Using PBE in VASP 6.6.1, we calculate the static permittivity of BaTe (rock salt) at several settings of the strain along [001] under uniaxial stress, looking for the one that gives 13.48 within 0.05. Runs are available at -2.4, -1.2, 0, +1.2 and +2.4 % and at no other settings.

A first calculation at -1.2 % yields 13.03. The value is below the target, but a single run does not show the direction. A second run at 0 % gives 13.15. A straight line through the last two runs reaches the target at about +3.3 %. The nearest available setting is +2.4 %, which gives 13.95. Drawing a straight line through the last two results, we expect the target near +1.0 %. We run at +1.2 %, the closest setting we can use, and get 13.46. That is within the tolerance, and no further runs are needed.